We want to find the share of Ni replaced by Ag at which AlNi (CsCl type) has a volume per atom of 16.77 Å³, give or take 0.20 Å³. To find it, we run PET-OMat-S calculations in UPET. The available settings are limited to 0, 25, 50, 87.5 and 100 %.

The first calculation is done at 25 %. It comes out at 13.09 Å³. Too low so far. To see which way the value moves, we make a second run at 0 %, which gives 12.02 Å³. Since the value moved away from the target, we go the other way to 50 %, which gives 14.12 Å³. The step was in the right direction, so we keep going and run at 100 %. The result is 16.75 Å³. This lies within the tolerance around the target of 16.77 Å³, and the search stops after four runs.